Which of 15 crystals of space group Cmcm reaches a density of 11.391 g/cm³, within 0.200 g/cm³? To answer this, the density is computed with PBEsol in VASP for one candidate at a time. For all candidates the mean atomic mass is known in advance, as the following table shows.

```
candidate	mean atomic mass (u)
TiAl2N3	23.98
BaFe2S3	57.53
MnTe	91.27
Lu3NbO7	66.35
Ti2NbN3	38.44
K2NiAs2	57.35
NaMgVO4	23.18
HfAl	102.74
NbFeO4	35.46
MnCu2Sn	75.19
LaRe2SiC	110.29
TiHS2	28.25
VPO4	24.32
Sn2Pb3O7	80.92
YBiSeO2	81.77
```

Among crystals of space group Cmcm, earlier results show that those with a higher mean atomic mass mostly have a higher density. This guides the choice of the next candidate. The first candidate is NbFeO4, whose density comes out as 4.604 g/cm³. With the last result too low, LaRe2SiC is chosen next for its higher mean atomic mass of 110.29 u. Its calculation gives 11.332 g/cm³. At 11.332 g/cm³, the value for LaRe2SiC satisfies the target of 11.391 g/cm³, so the search stops here after two runs.